A screen of crystals that contain antimony by band gap

Here the question is which of 11 crystals that contain antimony gives a band gap of 3.55 eV. A deviation of 0.06 eV is allowed. The band gap is calculated candidate by candidate, using CAM-B3LYP in VASP 6.6.1. A separate method was used for the structures. They were relaxed with r2SCAN first. Each candidate comes with a known mean atomic mass. The values are listed here.

| candidate | structure | mean atomic mass (u) |
|---|---|---|
| B3SbAsP | Cm | 43.3 |
| ZnAlSbS | R3m | 61.5 |
| Sb2SeO2 | I4/mmm | 70.9 |
| Al2InSbP2 | Imm2 | 58.7 |
| Ga3SbAsP | Cm | 72.8 |
| Ga3Sb2As | Imm2 | 87.9 |
| Al3SbAsP | Cm | 51.4 |
| Al3Sb2As | Imm2 | 66.6 |
| In3SbAsP | Cm | 95.4 |
| Al5Ga3Sb4As4 | Cm | 70.7 |
| AlGa3Sb4 | P-43m | 90.4 |

Earlier results cover crystals that contain antimony. In them, the band gap is mostly smaller where the mean atomic mass is higher. This helps decide which candidate to try. Start with B3SbAsP. The calculation gives 4.30 eV. Too high. The next candidate needs a higher mean atomic mass. That is Al2InSbP2, at 58.7 u. Its result is 3.59 eV. The value lies within the tolerance. The crystal we wanted has been found.